ZrHfSe4 (single layer): setting the ionisation energy by adjusting the strain along a shortest lattice vector under uniaxial stress

You wanted to know what strain along a shortest lattice vector under uniaxial stress brings the ionisation energy of ZrHfSe4 (single layer) to 5.972 eV, give or take 0.004 eV. I ran HSE06 calculations in VASP 6.6.1 to find out. These calculations start from structures relaxed earlier with PBEsol. We can run at -3, -1.5, 0, +1.5 and +3 %, but not at anything in between or beyond those.

At 0 %, the starting point, the result was 5.965 eV. Since the result is below the target and one run says nothing about the direction, I ran a second calculation at +3 %, which came to 5.984 eV. A linear estimate from the last two points puts the target at roughly +1.1 %, so the next run was at +1.5 %, the closest available setting, giving 5.975 eV. That falls within the tolerance, so no further runs were needed.